This search runs through 10 crystals that contain indium, one calculation at a time, until one has a band gap of 1.888 eV, within 0.070 eV. All calculations use PBE in CP2K 2026.2. The atomic positions and cell shapes come from an earlier relaxation with r2SCAN, a different method from the one used for the values themselves. The mean atomic mass needs no new calculation, since it is known for every candidate. Here it is.

```
candidate          mean atomic mass (u)
AlIn2N3 (C2/m)                       50
Al2Ga3InN6 (Cm)                      38
In3Ag (Cmmm)                        113
AlInO3 (R-3c)                        38
In6Sb2P3N (P3m1)                     87
AlGaIn2S6 (P-6m2)                    52
Mg3Zn3In4N8 (C2)                     47
InCu (P-3m1)                         89
InAgSe2 (I-42d)                      95
ScIn2N3 (Cmc2_1)                     53
```

In earlier results for crystals that contain indium, the mean atomic mass and the band gap have mostly moved in opposite directions, so that a higher mean atomic mass meant a smaller band gap. The search follows this trend. The first candidate is AlGaIn2S6, whose band gap comes out at 0.253 eV. The result is below the target. Turning to a crystal with a lower mean atomic mass, we pick Al2Ga3InN6 (38 u) and get 1.860 eV. With this, the target of 1.888 eV is met within the tolerance, and the search among the crystals is over.